The band gap of HfO2 (rutile) depends on the biaxial strain in the (001) plane. Runs with LAK in VASP are used to find where it comes to 4.65 eV, within 0.01 eV. Before these calculations, all structures were relaxed with a different method, PBE. Runs can only be done at -2, -1, 0, +1 and +2 %. Nothing in between is available.

The first run, at 0 %, gives 4.57 eV. This is too low, and a single run does not show which way to go. A second run at -2 % gives 4.69 eV. Joining the last two results by a straight line gives about -1.3 % for the target. At -1 %, the nearest setting, the result is 4.65 eV. This meets the tolerance, which ends the search after three runs.